## Finding the pressure that gives PtSiSnC (P3m1) a target density of states near the Fermi level

Here we search for the pressure that brings the density of states near the Fermi level of PtSiSnC (P3m1) to 0.316 states/eV per atom within 0.006 states/eV per atom, using PBE in the unnamed plane-wave code. The available settings are 0, 3, 6, 9 and 12 GPa, and no others can be used for a run.

The first run, at 12 GPa, gives 0.277 states/eV per atom. The first run used a setting at one end of the range, and its value came out too low. That leaves only settings on one side, so the next run uses 6 GPa, which gives 0.329 states/eV per atom. We now know the target falls between the results at 6 GPa and 12 GPa. At 9 GPa, a setting between them, we get 0.300 states/eV per atom. Here the search ends without a match. The results for 6 GPa and 9 GPa lie on either side of 0.316 states/eV per atom, and both are outside the tolerance. The better of the two is 6 GPa, at 0.329 states/eV per atom. Linear interpolation puts the target at about 7.3 GPa.

The following table summarises the runs discussed so far, from first to last.

```
pressure (GPa)  DOS within 0.2 eV of the Fermi level (states/eV per atom)
12                                                                  0.277
6                                                                   0.329
9                                                                   0.300
```